### Finding the pressure that gives MgZn2Ag (Heusler) a chosen Fermi velocity

At what pressure does the Fermi velocity of MgZn2Ag (Heusler) come to 13.15 ×10⁵ m/s, give or take 0.02 ×10⁵ m/s? This search answers the question with PBEsol calculations run in VASP. Runs are available at 0, 4, 8 and 12 GPa and at no other settings.

A first calculation at 0 GPa returns 12.68 ×10⁵ m/s. With the starting setting at the edge of what is available and its result below the target, the search can only proceed in one direction. It moves to 4 GPa, where the calculation returns 12.78 ×10⁵ m/s. The result moved the right way but is still short of the target, so we go on to 8 GPa, which gives 12.93 ×10⁵ m/s. The linear estimate from the last two runs is about 13.9 GPa. The nearest setting we can use is 12 GPa, and it gives 13.16 ×10⁵ m/s. With this result inside the tolerance, we stop after four runs.